### A scan over the shear strain between [001] and [010] to reach a wanted maximum zone-centre phonon frequency without LO shift for LiHS (Ama2)

Our aim is a maximum zone-centre phonon frequency without LO shift of 2542 cm⁻¹ for LiHS (Ama2), within 1 cm⁻¹. The setting to vary is the shear strain between [001] and [010], and each run is a PBEsol calculation in the unnamed code. Runs can be done at 0, +2.25, +4.5 and +6.75 %, but not at any setting in between or beyond.

Our starting point is +6.75 %, which gives 2548 cm⁻¹. Starting at one end of the range gave a value above what we want. From here the search can only go one way, so we try +2.25 %. The result is 2536 cm⁻¹. A straight line through the last two runs reaches the target at about +4.5 %. The nearest available setting is +4.5 %, which gives 2542 cm⁻¹. This result is close enough, so no further runs are needed.

The following table gathers the runs above, listed in the sequence in which they were performed.

| strain (%) | max. phonon at Γ, no LO shift (cm⁻¹) |
|---|---|
| 6.75 | 2548 |
| 2.25 | 2536 |
| 4.5 | 2542 |